## Finding the biaxial strain in the (0001) plane that gives Si3Ge3N8 (P-6) the wanted volume per atom

At which biaxial strain in the (0001) plane does the volume per atom of Si3Ge3N8 (P-6) reach 11.451 Å³, within 0.050 Å³? We answered this with calculations using PET-MAD-S 1.6+D3(BJ) in UPET 0.3.1. The available runs are restricted to -3, -1.5, 0, +1.5 and +3 %, and intermediate settings were not computed.

The first run, at 0 %, gives 11.204 Å³. Given that stretching a crystal usually gives it more volume, a value that is too low points toward +1.5 %, and the run there gave 11.470 Å³. The result falls within the tolerance, so no further runs are needed. In total the search took two runs.